For ScAlN2 (R3m), the minimum direct gap depends on the pressure. Runs with r2SCAN in GPAW are used to find where it equals 3.65 eV, within 0.01 eV. Only the settings 0, 4, 8 and 16 GPa can be computed.

The search starts at 0 GPa, where the value is 3.60 eV.

The opening run sat at one end of the range of settings. Its value is too low. This leaves only the settings on one side. The search continues with 4 GPa, which yields 3.63 eV.

A straight line through the last two runs reaches the target at about 6.7 GPa. The nearest available setting is 8 GPa, and it gives 3.65 eV.

This meets the target of 3.65 eV within the tolerance. The search stops after three runs.